Finding the biaxial strain in the (001) plane that gives TiWSi2 (Pmc2_1) a chosen volume per atom

The question here is at which biaxial strain in the (001) plane the volume per atom of TiWSi2 (Pmc2_1) reaches 14.613 Å³, to within 0.020 Å³. We answer it with PET-OMat-S calculations in UPET. Runs were not possible at arbitrary settings. We could use 0, +1, +2 and +3 % and no others.

A first run at 0 % returns 14.492 Å³.

The result so far is too low. Since stretching a crystal usually gives it more volume, the next setting should lie on the side that corrects this, so we ran +2 %, which gave 14.768 Å³.

Assuming the result changes linearly through the last two runs, the target lies at about +0.9 %. Using the nearest possible setting, +1 %, we obtain 14.622 Å³.

This meets the target within the tolerance, and the search stops here. All together, three runs were made.